The goal is to find the biaxial strain in the (0001) plane at which the strain normal to the plane for Li2TaSbO6 (R3) comes to -0.296 %, within 0.070 %. I ran LDA calculations in VASP at several settings. Keep in mind that runs are only possible at -1, -0.5, +0.5 and +1 %, so the answer has to be one of those settings.

The first run, at -0.5 %, gives 0.351 %. The value so far is too high. Since a crystal that is stretched in a plane usually gets thinner across it, the next setting to try is +0.5 %, which gave -0.339 %. That sits within the tolerance of the target, so no further runs are needed. Total: two runs. Between the calculated settings, interpolation puts exactly -0.296 % at around +0.438 %.